## Pt2SiGe (P4/mmm): locating the pressure that yields a chosen volume per atom

Using r2SCAN in VASP 6.6.1, runs on Pt2SiGe (P4/mmm) are made at several values of pressure until the volume per atom comes to 15.16 Å³, within 0.04 Å³. The accessible settings are limited to 0, 2, 4 and 8 GPa, and the answer is therefore confined to these values.

The first run, at 0 GPa, gave 15.59 Å³. Given that pressure lowers the volume per atom, a value that is too high indicates on which side the next setting should lie. Accordingly, 2 GPa was chosen and gave 15.37 Å³. A straight line through the last two runs reaches the target at about 3.9 GPa. The nearest available setting, 4 GPa, gave 15.16 Å³. The result agrees with the target of 15.16 Å³ within the tolerance, so no further runs are needed. The search took three runs.

The table below records each of these runs in the sequence in which it was performed.

| pressure (GPa) | volume per atom (Å³) |
|---|---|
| 0 | 15.59 |
| 2 | 15.37 |
| 4 | 15.16 |